Among 10 crystals of space group Amm2, one with a band gap of 2.80 eV within 0.09 eV is searched for. Each candidate is calculated in turn with r2SCAN using GPAW. The crystal structures were relaxed with PBEsol before these calculations.

The candidates are listed with their known mean atomic mass.

| candidate | mean atomic mass (u) |
|---|---|
| KNbO3 | 36.0 |
| RbNbO3 | 45.3 |
| NaNbO3 | 32.8 |
| Ba2SrTi3O9 | 43.3 |
| Al2Ga2AsP3 | 45.2 |
| Mg2CrWO8 | 34.4 |
| Si7Sn | 39.4 |
| TaNiH | 80.2 |
| NbPb2BiO6 | 81.2 |
| In4As3P | 89.4 |

For crystals of space group Amm2, earlier calculations indicate that the band gap is mostly smaller where the mean atomic mass is higher. Candidates are selected with this in mind.

A band gap of 0.35 eV is obtained for Si7Sn, the first candidate. This is too low, so a crystal with a lower mean atomic mass is taken next: Mg2CrWO8, with 34.4 u. It gives 2.86 eV. This matches 2.80 eV within the tolerance, so the search is concluded with this crystal.